Finding the pressure at which BiSbO4 (Cmmm) reaches a target maximum zone-centre phonon frequency without LO shift

At which pressure does the maximum zone-centre phonon frequency without LO shift of BiSbO4 (Cmmm) reach 758.7 cm⁻¹, within 4.0 cm⁻¹? We answer this with PBEsol calculations in VASP. We can only run the calculation at 0, 4, 8 and 12 GPa. No other settings are available.

Our first calculation is at 0 GPa. It yields 688.2 cm⁻¹. We started at an extreme setting. The value there is too low. This leaves settings on one side only. Next comes 8 GPa, with a result of 737.6 cm⁻¹.

A straight line through the last two runs reaches the target at about 11.4 GPa. The nearest available setting is 12 GPa. It gives 759.7 cm⁻¹. It is within the tolerance. So three runs were enough to reach the target.